Target: a mean nearest-neighbour distance of 2.58 Å (tolerance 0.01 Å) for Li4ZnCd3As4 (P-43m), adjusted through the pressure. Method: PBE, Quantum ESPRESSO. Within this data set, the setting takes the values 0, 2, 4 and 6 GPa only.

The initial calculation at 4 GPa yields 2.61 Å.

Because pressure usually brings the atoms closer together and the present value is too high, setting 6 GPa was taken next. It gave 2.58 Å.

With this result inside the tolerance, the search is complete. It required two runs.